Finding the biaxial strain in the (100) plane at which CaZrTa2O8 (C2) reaches a chosen density

The task is to find the biaxial strain in the (100) plane at which CaZrTa2O8 (C2) has a density of 7.420 g/cm³, to within 0.008 g/cm³, using calculations with PBEsol in VASP. You are limited to the settings -1.5, -1, -0.5 and 0 %, and no runs can be made at values in between.

As a starting point we take -1 %, and the result is 7.521 g/cm³.

Since the value is too high and stretching a crystal usually lowers its density, there is no need to test settings on the other side. The next run, at 0 %, produces 7.421 g/cm³. This lies within the tolerance of the target, so the search ends here.